**Searching crystals that contain antimony for a target mean nearest-neighbour distance**

Among 10 crystals that contain antimony, which one has a mean nearest-neighbour distance of 2.73 Å, within 0.02 Å? We calculate the mean nearest-neighbour distance one candidate at a time with PBEsol in VASP. Here is the mean atomic mass for each candidate, known before we start:

```
candidate            mean atomic mass (u)
Ga2In4Sb3As3 (Amm2)                  99.1
TiOsSb (P31m)                       120.0
AuSb3 (P4/mmm)                      140.6
ZrZn4Sb2P2 (P4/mmm)                  73.1
Cs2BiSbO4 (P1)                       82.6
Sb3Se8 (R-3)                         90.6
Al2B4Sb2As3P (Cm)                    49.7
CdSnSbBr (Pmmn)                     108.2
AlGaSbP (Cm)                         62.4
Al2InBSb2As2 (Amm2)                  71.6
```

We lean on earlier results for crystals that contain antimony here, which show that those with a higher mean atomic mass mostly also have a larger mean nearest-neighbour distance. Our first pick is CdSnSbBr. It comes out at 3.03 Å. The value lies above the target. A crystal with a lower mean atomic mass should help, so Al2InBSb2As2 (71.6 u) is next, giving 2.39 Å. A straight line through the last two results puts the target at a mean atomic mass of about 91.0 u. Among the candidates left, Sb3Se8 comes nearest with 90.6 u, and it gives 2.59 Å. The linear estimate from the last two results is a mean atomic mass of about 103.9 u. Of those left, Ga2In4Sb3As3 is nearest, with 99.1 u, and it comes out at 2.74 Å. So this is the crystal we were looking for.